Finding the biaxial strain in the (100) plane that gives Sr2SnO4 (I4/mmm) a chosen band gap

Let's find the biaxial strain in the (100) plane at which the band gap of Sr2SnO4 (I4/mmm) hits 3.12 eV, within 0.03 eV. We use VASP 6.6.1 with PBEsol for each run. The list of possible settings is short: -2.4, -1.2, 0, +1.2 and +2.4 %. Nothing outside that list can be run.

The first run is at 0 %, and it gives 2.80 eV. The result is too low, and we need a second point to know which way to move. At +1.2 % we get 2.65 eV. From the last two runs, a linear estimate says about -2.6 %. We go to -2.4 %, as close as we can get, and the result is 3.11 eV. Close enough, so no further runs are needed.